I look for the shear strain between [1-100] and [11-20] that gives SiC (wurtzite) a mean nearest-neighbour distance of 1.8802 Å, within 0.0007 Å. Method: rev-vdW-DF2, run in VASP. The available settings are 0, +1.5, +3 and +4.5 %, and nothing in between.

First run, at 0 %: 1.8900 Å. I started at one end of the available settings and the value was too high. Every remaining setting lies on one side. With +3 % the value is 1.8805 Å. That meets the target of 1.8802 Å, and I end the search.